Lattice parameter a of K2InBiI6 (Fm-3m) as a function of pressure

The target is a lattice parameter a of 11.729 Å for K2InBiI6 (Fm-3m), within 0.040 Å. The setting to vary is the pressure. Each run uses PET-OMAD-S in UPET. We can run the calculation at 0, 1.5, 3 and 4.5 GPa only.

At 0 GPa, the first run gives 12.289 Å. The result is too high. Recall that pressure usually shortens the lattice parameters. We therefore try 1.5 GPa and get 11.932 Å.

From the last two runs, a straight line puts the target at about 2.4 GPa. The nearest setting is 3 GPa. There we get 11.713 Å. The value lies within the tolerance, so we stop.

Here are all the runs, in the order in which they were made.

```
pressure (GPa)   a (Å)
0               12.289
1.5             11.932
3               11.713
```